Out of 15 crystals of space group R-3m, which one has a density of 8.51 g/cm³ within 0.20 g/cm³? Candidates are calculated one at a time with WC in GPAW to answer this. Below are the candidates together with their mean atomic mass, which is known already.

```
candidate	mean atomic mass (u)
CdSnS2	74
AuSn	158
YHg	145
MgPd	65
MgS2	29
NbMo	94
LuAgS2	87
Fe6SiSn	60
CdPbS2	96
GaHgSe2	107
BaSnTe2	128
YGaN2	47
LiCoO2	24
YAlN2	36
YInN2	58
```

Among crystals of space group R-3m, earlier results indicate that a higher mean atomic mass usually goes with a higher density. That trend is used to guide the search. For the first candidate, AuSn, the calculated density is 11.66 g/cm³. Being too high, this calls for a candidate with a mean atomic mass that is lower. CdPbS2, at 96 u, gives 7.08 g/cm³. Drawing a straight line through the two most recent results suggests a mean atomic mass near 115 u, so the next candidate is GaHgSe2, with 107 u, which yields 8.32 g/cm³. That matches the target of 8.51 g/cm³, and the search ends after three runs.